Goal: find one of 11 crystals that contain zinc with an elastic constant C33 of 119.93 GPa, within 2.00 GPa. Candidates are calculated one by one with r2SCAN in GPAW 26.7.0. Below is the volume per atom for each candidate. These values come from earlier calculations.

| candidate | structure | volume per atom (Å³) |
|---|---|---|
| Zn3HgSeS3 | P3m1 | 21.69 |
| ZnCdTe2 | P-4m2 | 31.51 |
| ZnCdSe2 | R3m | 25.57 |
| Zn3HgSe4 | P3m1 | 24.28 |
| Zn3HgSe4 | P-4m2 | 24.23 |
| HgZnTe2 | P6_3mc | 31.81 |
| ZnTe | wurtzite | 28.36 |
| ZnCdHgTe3 | P3m1 | 32.90 |
| ZnSiAs2 | I-42d | 21.45 |
| ZnCdSeS | P3m1 | 23.90 |
| CdZnS2 | P-4m2 | 22.21 |

Earlier results for crystals that contain zinc show that those with a larger volume per atom mostly have a lower elastic constant C33. This guides the choice.

First candidate: ZnCdTe2. Result: 62.58 GPa. The result is below the target. Next is ZnSiAs2, whose volume per atom is smaller, at 21.45 Å³. It gives 121.16 GPa. This crystal meets the target of 119.93 GPa. The search ends here.